Runs at different values of the share of Zn replaced by Cd were performed with SCAN in GPAW in order to bring the band gap of ZnO (zinc blende) to 0.660 eV, within 0.050 eV. The crystal structures were relaxed beforehand with PBEsol. Only the settings 0, 25, 50 and 100 % could be sampled in the runs.

Starting at 0 %, the calculation yields 1.049 eV. A value that was too high was obtained at the extreme setting used first, so that only one side of the range was left to be searched. The calculation with 50 % gave 0.269 eV. A straight line through the last two results reaches the target at about 25 %. The nearest available setting, 25 %, gives 0.658 eV. The target value, 0.660 eV, is thus reached within the tolerance, and the search was stopped.